We want to find the pressure at which the density of SrCaZrHfO6 (F-43m) reaches 5.886 g/cm³, within 0.020 g/cm³. To answer this, we run calculations with PET-OMat-S in UPET. We can only run the calculations at 0, 3, 6 and 12 GPa.

At 6 GPa, our first run yields 5.989 g/cm³.

The current value is too high, and pressure raises the density. The next setting is therefore 3 GPa. It returns 5.890 g/cm³.

The search stops here, with two runs in total, because this value matches 5.886 g/cm³ closely enough.